Goal: a Fermi velocity of 14.1 ×10⁵ m/s (within 0.1 ×10⁵ m/s) for LiBi (P4/mmm), reached by changing the pressure. Calculations were done with PBEsol in GPAW 26.7.0. Only the settings 0, 1, 2 and 4 GPa were available for the runs.

A first run was made at 0 GPa and gave 13.7 ×10⁵ m/s. After the first run at the end of the range gave too low a value, the only settings left were on one side of it. We ran 1 GPa next. The result was 14.1 ×10⁵ m/s. With that, the target was met and the search was closed.